For TaWN2 (P-6m2), a mean nearest-neighbour distance of 2.2064 Å is wanted, within 0.0008 Å. The biaxial strain in the (0001) plane that gives it is found from PET-OMat-S calculations in UPET. No settings other than -3.6, -2.4, -1.2 and 0 % can be used for the runs.

The first run is made at -2.4 %. It gives 2.2021 Å. The present value is too low. The side to search is set by a known relation: stretching a crystal usually moves its atoms apart. Accordingly -1.2 % is used. It yields 2.2065 Å.

This lies within the tolerance of the target. The search is finished after two runs. For exactly 2.2064 Å, about -1.23 % would be needed. This is found by interpolation between the runs.